Finding a crystal with the wanted Young's modulus among crystals of four elements

The aim is to find, among 12 crystals of four elements, one whose Young's modulus is 56.99 GPa to within 7.00 GPa. Each candidate is calculated in turn with MACE-MPA-0, using MACE 0.3.16. Below is the volume per atom of each candidate, as found in earlier calculations.

| candidate | volume per atom (Å³) |
|---|---|
| AlAgRhRu (F-43m) | 14.896 |
| SrRu2PbO6 (Amm2) | 12.674 |
| LiMgOs2O6 (R32) | 10.384 |
| RbGaSiO4 (P6_3) | 16.197 |
| HfNbCrN3 (P3m1) | 10.249 |
| ZrHfGe2O8 (C2/m) | 11.369 |
| Ta4Co2WMo (P4/nmm) | 15.618 |
| TaNb4CrN6 (P3m1) | 10.646 |
| CdCoNiGe (P4mm) | 13.765 |
| ZnBePb2As4 (I-42m) | 25.454 |
| Si5SnPbC5 (P3m1) | 14.292 |
| Ni3Pt5Si8Ge8 (I4/mmm) | 16.580 |

In earlier results for crystals of four elements, the ones whose volume per atom is larger mostly have a Young's modulus that is lower, so the volume per atom is a useful guide here. First up is TaNb4CrN6, with a Young's modulus of 268.28 GPa. The value lies above the target, and ZnBePb2As4, whose volume per atom of 25.454 Å³ is larger, is tried next. The result is 52.91 GPa. That fits the target of 56.99 GPa, so this crystal is the answer.